We are looking for a crystal among 9 crystals of space group C2 whose minimum direct gap is 1.04 eV, to within 0.10 eV. Each candidate is calculated with LDA in GPAW, one after the other. Before these calculations, the structures had already been relaxed with PBEsol.

Below is the mean atomic mass of each candidate, which is available before any of the new calculations.

| candidate | mean atomic mass (u) |
|---|---|
| LuYSi2O7 | 39 |
| Ti4GeSnO12 | 32 |
| Si2GeO6 | 25 |
| ZrSnO4 | 46 |
| BiSbS3 | 85 |
| Si4GeSnO12 | 28 |
| Al2GaIn2P5 | 51 |
| Si2CO6 | 18 |
| ZrHfO4 | 56 |

For crystals of space group C2, previous results suggest that the mean atomic mass and the minimum direct gap tend to move in opposite directions: a higher mean atomic mass mostly means a smaller minimum direct gap. The search makes use of this.

A first run for Ti4GeSnO12 yields 3.51 eV. That is too high, so the next candidate should have a higher mean atomic mass. We chose Al2GaIn2P5, whose mean atomic mass is 51 u, and it gives 1.68 eV. The last two results define a straight line that reaches the target at a mean atomic mass of about 58 u. Among those left, ZrHfO4 is closest (56 u), and its result is 4.58 eV. Against the rule of thumb, ZrHfO4 takes us further from the target. Clearly the mean atomic mass is not the only factor. Since the value is too high, we picked BiSbS3, which has a higher mean atomic mass of 85 u. The result is 1.08 eV. This is within the tolerance, so this crystal is the one sought.